# Dependence of the in-plane stress of Ba2LaIrO6 (R-3) on biaxial strain in the (0001) plane

Calculations with UPET 0.3.1 at the PET-OMat-S level are used to find the biaxial strain in the (0001) plane at which Ba2LaIrO6 (R-3) has an in-plane stress of 2.167 GPa ± 0.300 GPa. No runs are provided outside the set -2.4, -1.2, +1.2 and +2.4 %.

Starting value: -2.859 GPa at -2.4 %.

Value so far: too low. Physically, more stretching needs more tensile stress. The search therefore moves to +1.2 %, with the result 2.061 GPa. That lies within the tolerance, so no further runs are made.